## Which of the niobium vacancies in crystals that contain nitrogen has the wanted defect formation energy?

The question is which of 10 niobium vacancies in crystals that contain nitrogen has a defect formation energy of 3.2 eV, within 0.1 eV. It is answered by calculating the defect formation energy of the candidates one by one, with PBEsol in VASP.

The table below gives the outward shift of the neighbours for each candidate, as obtained in earlier calculations.

\begin{tabular}{lrrr}
\hline
candidate & crystal structure & defect & mean outward shift of neighbours (Å) \\
\hline
HfTaNbN3 & P2\_1/m & Nb vacancy, cell of 23 atoms & 0.00 \\
NbMoN2 & P-6m2 & Nb vacancy, cell of 35 atoms & 0.09 \\
HfNb2CN2 & P-3m1 & Nb vacancy, cell of 23 atoms & 0.03 \\
HfNbN2 & P-6m2 & Nb vacancy, cell of 35 atoms & 0.10 \\
Nb3CN2 & P-6m2 & Nb vacancy (next to 3 C and 3 N), cell of 23 atoms & 0.11 \\
Ti2NbN3 & I4/mmm & Nb vacancy, cell of 29 atoms & 0.02 \\
ZrNbN2 & P-6m2 & Nb vacancy, cell of 35 atoms & 0.11 \\
Nb2CN & P-3m1 & Nb vacancy, cell of 35 atoms & 0.08 \\
TaNb2CN2 & P-6m2 & Nb vacancy, +1.5\% biaxial strain in the (0001) plane, cell of 23 atoms & 0.13 \\
ZrNb2CN2 & I4/mmm & Nb vacancy, cell of 29 atoms & 0.08 \\
\hline
\end{tabular}

The choice of candidates can be guided by earlier results for niobium vacancies in crystals that contain nitrogen. In those, the defect formation energy was mostly higher when the outward shift of the neighbours was larger.

The search is started with the Nb vacancy in TaNb2CN2. Its defect formation energy comes out as 4.3 eV.

The value is too high. The next candidate is therefore the Nb vacancy in HfNbN2, whose outward shift of the neighbours of 0.10 Å is smaller, and 3.3 eV is found for it.

The target, 3.2 eV, is met within the tolerance, so the search ends with this crystal after two runs.